Which of 16 crystals of space group Immm has a formation energy of -1.16 eV/atom, within 0.10 eV/atom? We calculate the formation energy with PBE in GPAW 26.7.0, one candidate at a time.

We already know the mean atomic mass of all candidates, as the following table shows.

| candidate | mean atomic mass (u) |
|---|---|
| InPS3 | 48.4 |
| HfGe3O8 | 43.7 |
| Hf2GeSnO8 | 56.4 |
| Pt2Rh | 164.4 |
| Zn4CoO5 | 40.0 |
| HfTiV2O8 | 38.0 |
| Fe3Ni2 | 57.0 |
| ReB4 | 45.9 |
| TaNb2CN2 | 67.8 |
| TaNbAl2O8 | 38.0 |
| YAl6Cu6 | 48.6 |
| Ba3SrSb2 | 123.9 |
| ZrTi2N3 | 38.2 |
| Ru2MoSi6 | 51.8 |
| ZrTi4N5 | 35.3 |
| Al2Ga | 41.2 |

Earlier results show that, for crystals of space group Immm, the formation energy is mostly higher where the mean atomic mass is higher. This is the rule we use to pick candidates. We begin with Ru2MoSi6, which gives -0.34 eV/atom. The result is above the target. We therefore move to a lower mean atomic mass and try ZrTi4N5 (35.3 u), which gives -1.67 eV/atom. Drawing a straight line through the last two results, we expect the target near a mean atomic mass of 41.6 u. The closest remaining candidate is Al2Ga, at 41.2 u, which gives 0.03 eV/atom. That is too high, so next we take a crystal with a lower mean atomic mass: HfTiV2O8, whose mean atomic mass is 38.0 u. It gives -2.69 eV/atom. Too low. The next candidate should have a higher mean atomic mass, so we pick Zn4CoO5, with 40.0 u, and get -1.11 eV/atom. This crystal matches the target of -1.16 eV/atom, so the search ends after five runs.